Locating a prescribed minimum direct gap within a set of crystals of space group P-3m1

Out of 8 crystals of space group P-3m1, one is sought whose minimum direct gap equals 0.8 eV within 0.1 eV. The minimum direct gap is computed candidate by candidate with PBE0 in PySCF. Before these calculations, all structures had been relaxed with PBE. For each candidate the mean atomic mass is known in advance, as listed below.

```
candidate	mean atomic mass (u)
BaCd2P2	84.8
GeSn2Te2Se	107.4
AlGaCu2O4	36.0
ScGaCu2O4	38.2
CaCd2As2	82.9
Ge2PbS3	74.8
GaInCu2O4	47.0
K3BrCl2	44.7
```

Among crystals of space group P-3m1, a higher mean atomic mass mostly goes with a smaller value of the minimum direct gap, according to earlier results. The search uses this relation. For the first candidate, GaInCu2O4, the minimum direct gap is 3.3 eV. This result is too high. A crystal with a higher mean atomic mass is taken next. This is CaCd2As2, with a mean atomic mass of 82.9 u, and it gives 1.5 eV. The target lies below this value. The next crystal should have a higher mean atomic mass, and BaCd2P2, at 84.8 u, is chosen. Its result is 1.9 eV. The result for BaCd2P2 moved away from the target, against the rule of thumb. The mean atomic mass is therefore not all that counts. The search goes on. Since the result is too high, a candidate with a higher mean atomic mass is chosen. GeSn2Te2Se has a mean atomic mass of 107.4 u and gives 0.9 eV. This crystal is therefore the one sought, and the search ends.